Which thickness of a film with (11-20) faces brings the electron affinity of Zn2Cd2SeS3 (R3m) to 4.17 eV, within 0.02 eV? PBEsol calculations in VASP are made at several settings to find out. The available settings are limited to 4, 6, 8 and 10 Å.

A first calculation at 4 Å yields 3.68 eV. With the extreme setting, the first result was too low. The search therefore continued on the one remaining side with 8 Å, which gave 4.10 eV. The direction was correct, the step too short. A run at 10 Å gives 4.16 eV. The target of 4.17 eV is met within the tolerance, and the search is complete.